The task here is to find the biaxial strain in the (110) plane at which the mean nearest-neighbour distance of CdTe (rock salt) comes to 3.0341 Å, within 0.0050 Å. We answer it by calculation with r2SCAN in VASP. We are restricted to the settings -1.5, -0.75, 0, +0.75 and +1.5 %, since these are the only ones for which calculations can be run.

Starting at 0 %, we find 3.0421 Å. It helps here to recall that stretching a crystal usually moves its atoms apart. The value obtained so far is too high, so the next run uses -1.5 %, on the side this indicates, and yields 2.9967 Å. The target thus lies between the results at -1.5 % and 0 %, so the next run is made at -0.75 %, between the two. It gives 3.0195 Å. Neither -0.75 % nor 0 % gives a result within the tolerance, although the target of 3.0341 Å lies between them and they are neighbours among the available settings. Of the two, 0 % is closer, at 3.0421 Å. Drawing a straight line between the two results, one reaches the target at about -0.27 %.